We determine, with PBEsol calculations in VASP, the biaxial strain in the (001) plane that brings the strain normal to the plane of Sr2MoO4 (I4/mmm) to 1.6 % within 0.2 %. Calculations are available only at -3, -1.5, +1.5 and +3 %.

The search begins at +3 %, with a result of -2.3 %. The value so far is too low. Since a crystal that is stretched in a plane usually gets thinner across it, the next setting is -1.5 %, which gives 1.0 %. Drawing a straight line through the last two results gives about -2.3 % for the target. We use -3 %, the nearest available setting, and obtain 2.0 %. None of the available settings gives a result within the tolerance. The target 1.6 % lies between the results of the neighbours -3 % and -1.5 %. The closer one is -3 %, at 2.0 %. A linear estimate places the target at about -2.4 %.